The goal is to find the strain along [010] under uniaxial stress at which the volume per atom of Hf2TiSi4Ge (Pm) comes to 16.811 Å³, give or take 0.010 Å³. The tool for this is PBE, run in VASP. Runs were possible at a fixed set of values, namely -1.2, 0, +1.2 and +2.4 %.

The search begins at 0 %, which gives 16.879 Å³. A known effect guides the next step: stretching a crystal usually gives it more volume. The value so far is too high. So the search moves to -1.2 %. That run gives 16.804 Å³. This result is close enough to the target of 16.811 Å³. The search is over after two runs.